The task in this exercise is to find the thickness of a film with (11-20) faces that brings the mean nearest-neighbour distance of SrAlGe (P-6m2) to 2.7992 Å, to within 0.0020 Å, using PBE as implemented in VASP 6.6.1. Calculations are available only at the following settings: 4.3, 6.5, 8.7 and 10.8 Å.

We begin at 4.3 Å and obtain 2.7482 Å. Since the opening run sat at an end of the available settings and fell short of the target, the search can move in one direction only. The next candidate is 6.5 Å, which yields 2.7608 Å. Continuing in the same direction to 8.7 Å gives 2.7862 Å. That step went the right way but not far enough, so the next run is at 10.8 Å, further on. It gives 2.7982 Å. We have reached the target of 2.7992 Å within the tolerance, so we stop.

For reference, all runs from this exercise are collected here in the order they were carried out.

```json
[
  {"thickness (Å)": 4.3, "mean nearest-neighbour distance (Å)": 2.7482},
  {"thickness (Å)": 6.5, "mean nearest-neighbour distance (Å)": 2.7608},
  {"thickness (Å)": 8.7, "mean nearest-neighbour distance (Å)": 2.7862},
  {"thickness (Å)": 10.8, "mean nearest-neighbour distance (Å)": 2.7982}
]
```